Which of these 12 crystals that contain cadmium has a maximum atomic spin moment of 3.31 μB, within 0.20 μB? We calculate the maximum atomic spin moment with PBE+U in VASP, one candidate at a time.

Earlier calculations provide the volume per atom for all candidates, listed here.

| candidate | structure | volume per atom (Å³) |
|---|---|---|
| MgV3CdO8 | P6_3mc | 11.8 |
| Eu2CdAg2 | P4/mbm | 28.9 |
| VCdAg2F8 | I-4 | 13.9 |
| MnCrCd2O5 | Ima2 | 12.8 |
| Rb4CdNi3F12 | R-3m | 16.3 |
| Gd4CdCoS8 | F-43m | 25.3 |
| Cr2CdSi2O8 | P-3c1 | 13.8 |
| RbCdCoF6 | Imma | 16.4 |
| MnCd6O8 | Fm-3m | 13.9 |
| CdNi4O7 | C2/c | 13.2 |
| V2Cd3O7 | Cmc2_1 | 11.9 |
| Hf2MnCdO6 | Pmc2_1 | 12.4 |

The search is guided by a trend seen in earlier results for crystals that contain cadmium, where a larger volume per atom mostly goes with a larger maximum atomic spin moment.

1. The search starts at VCdAg2F8, and the maximum atomic spin moment we obtain is 1.09 μB.
2. To bring the result up, we pick a crystal with a larger volume per atom, namely RbCdCoF6 at 16.4 Å³. The calculation gives 3.24 μB.

So this crystal fits the target within the tolerance, and we stop here.